Among 14 sheets that contain chlorine, a crystal with an energy above the bulk of 0.26 J/m², within 0.01 J/m², was sought by calculating the energy above the bulk of one candidate after another with PBE+D3(BJ) in VASP. Values of the layer spacing from earlier calculations are available for all candidates and are given in the table.

```
candidate	form	layer spacing (Å)
NiICl	2 layers	6.0824
MgZnCl4	2 layers	5.8932
In2BrClO2	2 layers	8.4449
Ti2Br3Cl3	2 layers	6.1969
BiTeCl	2 layers	6.2970
Hf2BrN2Cl	3 layers	9.4650
YCl	2 layers	9.3548
Ca2FeClO3	2 layers	13.7468
ScCl3	3 layers	5.9087
Mg2ZnCl6	2 layers	5.8941
MgZnAsCl	3 layers	6.6375
VBrClO	2 layers	6.1796
Re3Se4Cl	2 layers	8.0532
CdHgPCl	2 layers	7.0527
```

In earlier results for sheets that contain chlorine, the layer spacing and the energy above the bulk mostly rise together, and this relation guided which candidate came next.

A calculation for ScCl3, the first candidate, yields 0.19 J/m².

As the value is below the target, CdHgPCl is chosen next for its larger layer spacing of 7.0527 Å, and it gives 0.26 J/m².

Its result meets the target of 0.26 J/m² within the tolerance, which identifies it as the crystal sought.